**The effective electron mass across crystals of space group I4mm: finding a match to a target**

Here the search runs over 15 crystals of space group I4mm, seeking an effective electron mass of 0.28 mₑ within 0.02 mₑ. We compute one candidate at a time, with r2SCAN in VASP. The band gap of each candidate is known from earlier calculations and is listed below.

```
candidate	band gap (eV)
Cs2SiCl5F	4.322
KNa2CuO2	2.026
HfGeN2O	0.442
Ca3ZrHfO7	3.774
BaSrCa2Sb2O	0.984
Hg2IF	2.233
AlGaInN3	0.484
Rb2SnI4BrCl	0.759
Cs2SnI4BrCl	0.759
Sr3HfGeO7	3.327
Cs2SnPbBrCl5	1.567
BaCaHf2O6	4.266
Ba2Ca2BiSbS	0.860
Mg2ZrTiO6	3.466
Ba3HfGeO7	2.995
```

Earlier results for crystals of space group I4mm show that those with a larger band gap mostly have a larger effective electron mass. This guides the choice of the next candidate. For the first candidate, BaSrCa2Sb2O, the calculation gives 0.21 mₑ. Since this falls short, we choose a candidate with a larger band gap, namely Cs2SnPbBrCl5 (1.567 eV). Its result is 0.27 mₑ. Since the result lies within the tolerance, this is the crystal sought and no further candidates need checking.